Matching a chosen formation energy within a set of crystals of four elements

The question here is which of 15 crystals of four elements has a formation energy of −2.199 eV/atom, within 0.100 eV/atom. We calculate the formation energy one candidate at a time, with PBEsol in Quantum ESPRESSO.

For reference, the candidates and their volumes per atom from earlier calculations are:

\begin{tabular}{lr}
\hline
candidate & volume per atom (Å³) \\
\hline
Sc2Al2InN5 (C2/c) & 10.377 \\
GaCoNiCu (F-43m) & 11.264 \\
Mg2HfSnO6 (P4/mmm) & 12.927 \\
ScGaB2N4 (Cm) & 8.992 \\
GaIn7Sb2As6 (Pm) & 28.966 \\
Y2AlGaO6 (Cm) & 12.024 \\
Zr2InNiAu (Cmmm) & 18.333 \\
GaIn2Ag12Sn (I4/mmm) & 17.328 \\
Li6NbAsO8 (P2) & 8.906 \\
CaTiAl2O6 (R32) & 9.638 \\
BaTiAl2O6 (I-42m) & 10.539 \\
YZnGaO4 (R3m) & 12.233 \\
TiTlCuN2 (P-4m2) & 16.030 \\
Ba2Zr2Pd3O8 (I4/mmm) & 14.919 \\
KLiTa2O6 (Pmm2) & 12.536 \\
\hline
\end{tabular}

The search draws on a trend seen in earlier results for crystals of four elements: a larger volume per atom mostly comes with a higher formation energy.

Our first calculation is for ScGaB2N4, with a result of −0.764 eV/atom.

That is too high, so we move to a crystal with a smaller volume per atom: Li6NbAsO8, at 8.906 Å³. It gives −2.174 eV/atom.

This is the crystal we were looking for, and the search ends here.